## Search over biaxial strain in the (001) plane for a chosen maximum atomic spin moment of Fe3Ni2 (P4/mmm)

For Fe3Ni2 (P4/mmm), the biaxial strain in the (001) plane is varied until the maximum atomic spin moment reaches 2.671 μB within 0.009 μB. All runs use PBE in VASP. The set of permitted settings is limited to -2.4, -1.2, 0, +1.2 and +2.4 %.

The first run, at 0 %, gives 2.634 μB. The value is below the target, and the direction is not yet known. A second run is made at +1.2 %, giving 2.669 μB. This value is close enough to the target, and the search stops here.